**Which of the films that contain mercury has the wanted band gap**

Among 12 films that contain mercury, we want one with a band gap of 2.48 eV, give or take 0.10 eV. The calculations use PBEsol in Quantum ESPRESSO 7.5 and treat one candidate per run.

The following table gives the mean nearest-neighbour distance for each candidate, as obtained in earlier calculations.

| candidate | crystal structure | film | mean nearest-neighbour distance (Å) |
|---|---|---|---|
| Li2Au3Hg3(111) | – | 9 Å, Hg at the surface | 2.78 |
| HgCdTe2(100) | Pmn2_1 | 4.6 Å | 2.74 |
| Hg5Se2S3(11-20) | R3m | 6.4 Å | 2.51 |
| MgZn3HgS5(11-20) | R3m | 3.9 Å | 2.27 |
| Hg3TeS2(110) | – | 12 Å, Te at the surface | 2.53 |
| ZnCdHgTe3(100) | Imm2 | 9.0 Å | 2.69 |
| CdHgTeS(11-20) | – | 9 Å, S at the surface | 2.59 |
| La2HgSi2Pb(010) | Imm2 | 6.8 Å | 2.77 |
| HgSe(110) | zinc blende | 8.8 Å | 2.59 |
| Cd2HgF6(100) | Immm | 3.8 Å | 2.26 |
| CdHgS2(11-20) | R3m | 6.2 Å | 2.47 |
| Hg2SeS(110) | Pmc2_1 | 7.4 Å | 2.51 |

For films that contain mercury, earlier results suggest that the band gap is mostly smaller when the mean nearest-neighbour distance is larger. The choice of candidates follows this trend.

1. Our first calculation, for ZnCdHgTe3(100), gives a band gap of 1.08 eV.
2. That is too low, so the next candidate has a smaller mean nearest-neighbour distance: CdHgS2(11-20), with 2.47 Å. It gives 1.25 eV.
3. The result is below the target. We move to a crystal with a smaller mean nearest-neighbour distance, Cd2HgF6(100) at 2.26 Å, and obtain 2.43 eV.

That settles it after three runs: this crystal is the one we were looking for.